### Search over biaxial strain in the (010) plane for a given volume per atom of VCoSi (Pnma)

The question is which biaxial strain in the (010) plane brings the volume per atom of VCoSi (Pnma) to 12.06 Å³, with a tolerance of 0.01 Å³. It is answered with r2SCAN calculations in VASP 6.6.1. Results can be obtained for 0, +1, +2 and +3 %, and for no setting in between or beyond.

The initial run is at +2 %. It gives 11.98 Å³.

The next run uses +3 % and gives 12.06 Å³. It was chosen because the value so far is too low and stretching a crystal usually gives it more volume.

The value falls inside the tolerance, which ends the search.